Calculations with PBE+D3(BJ) in Quantum ESPRESSO are used to find the pressure at which the density of CdCl2 (R-3m) is 4.5 g/cm³, within 0.1 g/cm³. The available runs are restricted to 0, 1.5, 3 and 6 GPa, and no intermediate settings can be computed.

At 0 GPa, the first calculation yields 4.0 g/cm³. The current value is too low. It is known that pressure raises the density. The search therefore moves to 1.5 GPa, which yields 4.3 g/cm³. Linear estimation from the last two results places the target near 2.5 GPa. The closest setting available is 3 GPa, where the value is 4.5 g/cm³. The result is within the tolerance, so the search is complete after three runs.